# Finding the strain along [001] under uniaxial stress that gives Cu2AuAsSe3S (Cm) a set volume per atom

Using PBE in CP2K 2026.2, we searched for the strain along [001] under uniaxial stress giving a volume per atom of 22.892 Å³ for Cu2AuAsSe3S (Cm), to within 0.010 Å³. Only the settings -3, -1.5, 0, +1.5 and +3 % were accessible to the calculations.

At 0 %, the first result was 23.037 Å³. The result so far was too high. It is known that stretching a crystal usually gives it more volume, so −3 % was chosen next and gave 22.886 Å³. It was within the tolerance, so the search stopped there. An interpolation between the runs placed exactly 22.892 Å³ at about −2.88 %.